Problem: 13 crystals that contain titanium are candidates for an elastic constant C13 of 55.2 GPa, within 7.0 GPa. We calculate them one by one with PET-OMAD-S in UPET 0.3.1.

From earlier calculations, the candidates have the following values of volume per atom.

| candidate | structure | volume per atom (Å³) |
|---|---|---|
| TiGeSnC | P3m1 | 18.183 |
| Ti3Nb2N5 | R-3m | 9.776 |
| Ti2MoN3 | P-3m1 | 9.463 |
| Ba2TiMoO6 | P4/mmm | 12.756 |
| Mg3TiB8 | P6/mmm | 9.158 |
| TiCdP2 | R3m | 21.838 |
| TiAlN2 | P-4m2 | 11.254 |
| TiO2 | rutile | 10.316 |
| TiTaAl2 | P4/mmm | 15.952 |
| Ti3Nb3Al2C4 | P3m1 | 12.767 |
| HfTi5CN5 | P3m1 | 9.753 |
| TiS | WC type | 14.305 |
| TiAlGa | I4_1md | 15.262 |

Earlier results for crystals that contain titanium show that a larger volume per atom mostly goes with a lower elastic constant C13. This guides the choice.

We start with TiO2: 157.8 GPa. This is too high, so a crystal with a larger volume per atom comes next: TiAlGa, with a volume per atom of 15.262 Å³. It gives 57.0 GPa. This is the crystal sought, found after two runs.